### Finding the strain along [001] under uniaxial stress at which ZrV (CsCl type) reaches a target mean nearest-neighbour distance

At which strain along [001] under uniaxial stress does the mean nearest-neighbour distance of ZrV (CsCl type) reach 2.8672 Å, within 0.0004 Å? We answer this with PBEsol calculations in VASP 6.6.1. The choice is limited to -1.2, 0, +1.2 and +2.4 %. A run at a setting in between is not possible.

The first setting is +2.4 %. It gives 2.8735 Å. The last run gives a value that is too high. The next setting follows from the fact that stretching a crystal usually moves its atoms apart. It is +1.2 %, and it gives 2.8702 Å. Fit a straight line to the last two points. It predicts the target at about +0.1 %. So we try 0 %, which gives 2.8674 Å. It is within the tolerance. So three runs were enough to reach the target.